The goal is a mean nearest-neighbour distance of 2.098 Å for ScAlN2 (R-3m), within 0.002 Å. We look for the strain along [11-20] under uniaxial stress that gives it. The runs use AM05 in VASP 6.6.1. Nothing between the listed points is computed. The available settings are 0, +1, +2 and +3 %.

Start with 0 %. The value comes out at 2.110 Å. With the extreme setting yielding an excessive value in the first run, the remaining candidates all lie on a single side. The subsequent calculation at +2 % returns 2.087 Å.

From a straight line through the last two runs, the target sits at roughly +1.0 %. Running at +1 %, the closest option, gives 2.098 Å. That is close enough to the target. The search took three runs.